Finding the share of O replaced by Se that gives SrO (rock salt) the wanted volume per atom

The question is at which share of O replaced by Se the volume per atom of SrO (rock salt) reaches 27.26 Å³, within 0.60 Å³. We answer it with PBEsol calculations in Quantum ESPRESSO. We can only run the calculation at a fixed set of settings, namely 0, 25, 50, 75 and 100 %.

At 100 %, the first calculation comes out at 29.72 Å³. So the opening run was at the edge of the range, and it gave too high a value. There is no room to go further out, which means every remaining candidate is on one side. We take 50 % next and get 24.20 Å³. Using a straight line through the two latest runs, we'd expect the target at about 78 %. We run the nearest setting, 75 %, and get 27.16 Å³. So the result falls within the tolerance, and the search is finished after three runs.